Search log for GeSe (single layer): which biaxial strain in its plane gives a band gap of 0.97 eV, with a tolerance of 0.06 eV? Each point is an r2SCAN calculation in VASP. No relaxation was part of these runs. The structures had already been relaxed with PBE. Only -3, -1.5, 0, +1.5 and +3 % are available as settings for the runs.

Run 1, at 0 %, comes out at 1.28 eV.

Above target so far. To find out which way to go, the next run is at +3 % and gives 1.49 eV.

The target should fall at about -4.4 %, going by a straight line through the last two runs. -3 % is the nearest available choice and gives 0.79 eV.

From the last two runs, a linear estimate gives roughly -1.5 %. The closest setting that can be run is -1.5 %, and it yields 1.11 eV.

No setting meets the tolerance. -3 % and -1.5 % are neighbours and bracket 0.97 eV, yet both miss. The nearer one is -1.5 %, with 1.11 eV. Linear interpolation puts the target at roughly -2.2 %.